Aim of these runs: find the pressure at which the lattice parameter c of In2Ag9Au (Cmmm) comes to 4.14 Å within 0.01 Å. Method: PET-OMat-S, program: UPET. Runs are possible at 0, 3, 6 and 12 GPa only, so I have to work with those points.

Run 1, at 6 GPa, gives 4.11 Å. The value so far is too low. Since pressure usually shortens the lattice parameters, I moved to 3 GPa, which gives 4.14 Å. This is close enough to 4.14 Å, and the search ends.